For AlCuO2 (R-3m), the biaxial strain in the (0001) plane is varied until the strain normal to the plane comes to 0.225 % within 0.050 %. Runs use UPET 0.3.1 with PET-OMat-S. The available settings are -1.6, -0.8, +0.8 and +1.6 %. Runs at other settings are not possible.

The first run, at +0.8 %, gives −0.248 %. With the value too low, the search moves toward −1.6 % because a crystal that is stretched in a plane usually gets thinner across it. That run gives 0.521 %.

The linear estimate from the last two runs is about −0.68 %. The next run uses the nearest available setting, −0.8 %, and gives 0.252 %. This is within the tolerance, so the search ends.